**Searching among films that contain gallium for a given ionisation energy**

Which of 10 films that contain gallium has an ionisation energy of 5.0 eV, within 0.1 eV? The ionisation energy is calculated with PBEsol in VASP 6.6.1, one candidate at a time.

For each candidate, the mean nearest-neighbour distance is known from earlier calculations:

| candidate | crystal structure | film | mean nearest-neighbour distance (Å) |
|---|---|---|---|
| Ga3SbAs2(11-20) | P3m1 | 8.2 Å | 2.474 |
| Ga2PN(100) | Pmn2_1 | 5.2 Å | 1.997 |
| Ga5InN6(10-10) | P31m | 14.6 Å | 1.929 |
| GaCuS2(110) | I-42d | 7.5 Å | 2.224 |
| Y2Sc4Ga3N9(10-10) | – | 8 Å, Y at the surface | 2.021 |
| Ga2InN3(110) | Cmc2_1 | 9.9 Å | 1.941 |
| Ga5As3P2(010) | Cm | 5.9 Å | 2.383 |
| Li3AlGa2O6(010) | C2/m | 4.3 Å | 1.885 |
| Ga5SbAs2P2(010) | Cm | 8.0 Å | 2.387 |
| Li2AlGaO4(010) | C2/m | 7.1 Å | 1.896 |

Earlier results for films that contain gallium show that those with a larger mean nearest-neighbour distance mostly have lower values of ionisation energy. This guides the choice.

1. The first candidate is GaCuS2(110), with an ionisation energy of 5.4 eV.
2. The value is too high, so Ga5SbAs2P2(010) is tried next for its larger mean nearest-neighbour distance of 2.387 Å. It gives 5.0 eV.

That meets the target of 5.0 eV, and the search stops after two runs.